Calculations with Stillinger-Weber in LAMMPS are used to find the biaxial strain in the (0001) plane at which Zn4CdTeS4 (R3m) has a mean nearest-neighbour distance of 2.403 Å, to within 0.001 Å. The choice is limited to -2, -1, 0, +1 and +2 %, because runs were possible only at these settings.

At +2 %, the first calculation gives 2.410 Å. Up to this point the value was too high. It is known that stretching a crystal usually moves its atoms apart, so the search moved to +1 % and obtained 2.403 Å. This meets the target within the tolerance, which ended the search.